Which of the crystals of space group P-6m2 has the wanted shear modulus

Among 15 crystals of space group P-6m2, we look for one with a shear modulus of 35 GPa ± 4 GPa. Candidates are calculated one by one with PET-OMat-S in UPET 0.3.1.

Earlier calculations give the mean nearest-neighbour distance of each candidate:

| candidate | mean nearest-neighbour distance (Å) |
|---|---|
| Ta2Nb2VN5 | 2.200 |
| Mg2SbBr | 2.867 |
| Mn6AlSn | 2.548 |
| AlCo6W | 2.493 |
| Mn3Pd | 2.491 |
| TiNbInC | 2.377 |
| Al7Co | 2.680 |
| MgNi4Ge | 2.403 |
| WP2 | 2.279 |
| Cr2BiSb | 2.778 |
| ScTaMn4 | 2.525 |
| TiTa8AlC6 | 2.292 |
| InNi2Cu | 2.505 |
| SrAlSn | 2.963 |
| CaLiAs | 2.719 |

For crystals of space group P-6m2, a larger mean nearest-neighbour distance has mostly gone with a lower shear modulus in earlier results, and the choice follows this.

For Mg2SbBr, the first candidate, the shear modulus is 8 GPa. The result is below the target. A smaller mean nearest-neighbour distance is needed, so Cr2BiSb (2.778 Å) comes next and gives 37 GPa. Cr2BiSb gives 37 GPa and meets the target. In all, two runs were needed.